Searching among crystals that contain tellurium for a prescribed density of states near the Fermi level

Among 9 crystals that contain tellurium, the aim is a density of states near the Fermi level of 0.232 states/eV per atom (tolerance 0.009 states/eV per atom). Candidates are calculated one by one using AM05 in VASP 6.6.1. The structures used here were obtained from an earlier relaxation with r2SCAN. Known values of mean atomic mass for the candidates are as follows.

| candidate | structure | mean atomic mass (u) |
|---|---|---|
| TiPdTe2S2 | P2/m | 78.9 |
| CuSbTe2 | R3m | 110.1 |
| ZnPbTe2 | R-3m | 131.9 |
| HgPb2Te2Se | I4/mmm | 158.2 |
| CdPb2Te2Se | I4/mmm | 143.5 |
| GaTlTeS | Fmmm | 108.4 |
| Cs4Si3Te3 | Fmm2 | 99.9 |
| ZrPdTe2S2 | P2/m | 86.2 |
| HfPdTe2S2 | P2/m | 100.7 |

Guided by earlier results for crystals that contain tellurium, in which the density of states near the Fermi level is mostly lower where the mean atomic mass is higher, the search proceeds accordingly.

1. First, ZrPdTe2S2 is calculated, yielding 0.322 states/eV per atom.
2. The result exceeds the target. We turn to GaTlTeS, whose mean atomic mass is higher at 108.4 u, and obtain 0.224 states/eV per atom.

The search concludes with this crystal, which matches the target.